For Pb3P2O8 (R-3m), the biaxial strain in the (11-20) plane is sought at which the minimum direct gap comes to 4.73 eV, with a tolerance of 0.01 eV. The runs are HSE06@PBE calculations performed in GPAW 26.7.0. All values refer to crystal structures that had been relaxed with rev-vdW-DF2 in an earlier step. The set of settings at which runs are possible is limited to 0, +1, +2 and +3 %.

The search begins at +3 %, where the value is 4.69 eV.

The search began at an extreme of the available settings. The value obtained there was too low, which leaves only settings on one side. Of these, +2 % is taken next and gives 4.70 eV.

The last step went in the right direction but not far enough. The next run, at 0 %, further along, gives 4.79 eV.

From a linear estimate based on the last two runs, the target lies at about +1.3 %. The next run is therefore made at +1 %, the nearest available setting, and gives 4.73 eV.

Since this is within the tolerance, the search terminates here, having required four runs.